To find which of 9 films with (110) faces reaches an ionisation energy of 4.77 eV (within 0.10 eV), I ran PBE in VASP 6.6.1 on one candidate after another.

I collected the band gap of the candidates from earlier calculations in this table:

| candidate | crystal structure | film | band gap (eV) |
|---|---|---|---|
| BN(110) | zinc blende | 7.7 Å | 2.4 |
| SiC(110) | zinc blende | 20.1 Å, H-capped | 1.5 |
| AgPS3(110) | C2/m | 11.3 Å | 1.5 |
| SnO2(110) | rutile | 10.2 Å | 0.7 |
| CsRbPtCl6(110) | F-43m | 14.7 Å | 1.9 |
| Pb2SeS(110) | P4/mmm | 6.0 Å | 1.4 |
| Si3GeC2(110) | C222_1 | 13.7 Å | 0.6 |
| YSc2In2N5(110) | I4mm | 9.4 Å | 0.4 |
| CsRbGeF6(110) | F-43m | 6.4 Å | 6.0 |

Among films with (110) faces, a larger band gap has mostly gone with a higher ionisation energy in earlier results. I relied on that when picking candidates. I started with SnO2(110), which gives 7.25 eV. Since the value is too high, the next choice is YSc2In2N5(110), whose band gap is smaller at 0.4 eV. The result is 3.81 eV. The value is too low, so Si3GeC2(110) is tried next for its larger band gap of 0.6 eV. It gives 4.72 eV. So this crystal is the answer, after three runs.